Using SevenNet-l3i5 in SevenNet 0.13.0, we calculate the maximum zone-centre phonon frequency without LO shift of 10 crystals that contain silver one at a time until one comes to 112.9 cm⁻¹, within 20.0 cm⁻¹.

The following table collects the volume per atom of the candidates, as found in earlier calculations.

| candidate | structure | volume per atom (Å³) |
|---|---|---|
| NiCuAg2Sn4 | C2/m | 21.301 |
| Ag3Pd3Sn2 | Pmm2 | 17.678 |
| VAlAg4O6 | F222 | 12.543 |
| Cs3K2AgSb2 | R-3m | 43.565 |
| Ta8Ag2O21 | C2/m | 11.669 |
| CdAg2Pb | Pmm2 | 22.530 |
| Al3Cu3Ag2 | P-6m2 | 15.843 |
| V2GaAg4Si | R-3m | 16.417 |
| InNiAg2Au | R3m | 17.677 |
| Cu9Ag3Sn4 | Pm | 15.724 |

We choose with a rule drawn from earlier results for crystals that contain silver: a larger volume per atom mostly means a lower maximum zone-centre phonon frequency without LO shift.

We start with VAlAg4O6, whose maximum zone-centre phonon frequency without LO shift comes out as 608.0 cm⁻¹. The value exceeds the target, so we turn to a crystal with a larger volume per atom. For CdAg2Pb, at 22.530 Å³, the result is 118.6 cm⁻¹. That matches 112.9 cm⁻¹ within the tolerance, so this crystal is the one sought, found after two runs.